# Finding the biaxial strain in the (001) plane that gives Ti3Al4W9 (C2) a chosen volume per atom

We want the volume per atom of Ti3Al4W9 (C2) to come to 15.716 Å³, within 0.030 Å³, and ask which biaxial strain in the (001) plane achieves this. The answer comes from PBE calculations in VASP 6.6.1. We can carry out runs at -0.8, 0, +0.8 and +1.6 % and at no other settings.

At -0.8 %, the starting point, the result is 15.525 Å³. So far the value is too low. Physics gives a clear hint here: stretching a crystal usually gives it more volume. Following that hint, we move to +0.8 % and obtain 15.891 Å³. A straight line through the last two runs reaches the target at about +0.03 %. The nearest setting available is 0 %, which gives 15.706 Å³. The search is finished, since this value is close enough to 15.716 Å³. It took three runs.